Calculations with revPBE+D3 in GPAW are used to locate the biaxial strain in the (0001) plane at which the volume per atom of BiSbTeSe2 (R3m) reaches 29.46 Å³ to within 0.03 Å³. Runs are limited to -1.5, -0.75, 0, +0.75 and +1.5 %, and no intermediate settings are available.

The first run, at 0 %, gives 29.53 Å³.

Physically, stretching a crystal usually gives it more volume. As the value so far is too high, the next run was made with -0.75 %, which yields 29.38 Å³. None of the available settings gives a result within the tolerance of the target value. The target, 29.46 Å³, lies between the results for -0.75 % and 0 %, which are adjacent settings. The closest result is 29.53 Å³, for 0 %, and a straight line between the two results meets the target at about -0.35 %.